Screening crystals that contain tungsten for a given formation energy

This section searches 10 crystals that contain tungsten for a formation energy of -0.85 eV/atom, with a tolerance of 0.02 eV/atom. The formation energy of each candidate is computed in turn with VASP at the PBE+D3(BJ) level. From earlier calculations, the mean nearest-neighbour distance of each candidate is known. The values are given in the following table.

\begin{tabular}{lr}
\hline
candidate & mean nearest-neighbour distance (Å) \\
\hline
HfW3Te2Se6 (Pmm2) & 2.598 \\
W4As3Te2Br3 (Pm) & 2.603 \\
VW3Te2Se6 (P3m1) & 2.557 \\
ZrWSe4 (P-6m2) & 2.615 \\
TiW3Te2Se6 (Pmm2) & 2.570 \\
Re2W2Se3S5 (P3m1) & 2.447 \\
VW3Se2S6 (P3m1) & 2.414 \\
W2SeS3 (Pmn2\_1) & 2.428 \\
Nb2W2Te2SeS5 (Pm) & 2.493 \\
VWTeS3 (P3m1) & 2.435 \\
\hline
\end{tabular}

Earlier results for crystals that contain tungsten show that those with a larger mean nearest-neighbour distance mostly have a higher formation energy. This was used to guide the choice.

Starting with Re2W2Se3S5, the calculated formation energy is -0.56 eV/atom.

The value is above the target, and VW3Se2S6, with a smaller mean nearest-neighbour distance of 2.414 Å, is tried next. It gives -0.85 eV/atom.

With this result the search is complete: this crystal is the one required.